Using Quantum ESPRESSO 7.5 and PBE, we look for the share of Y replaced by Zr at which the calculated lattice parameter c of YB2 (P6/mmm) equals 3.54 Å, allowing a deviation of 0.02 Å. The set of possible settings is fixed: runs can be made at 0, 25, 50, 75 and 100 %, but not at any other value.

The first calculation, at 50 %, yields 3.68 Å.

This is too high, and from a single run we cannot tell which way to go, so we make a second run at 100 %. It gives 3.54 Å.

This lies within the tolerance of the target, so the search ends here.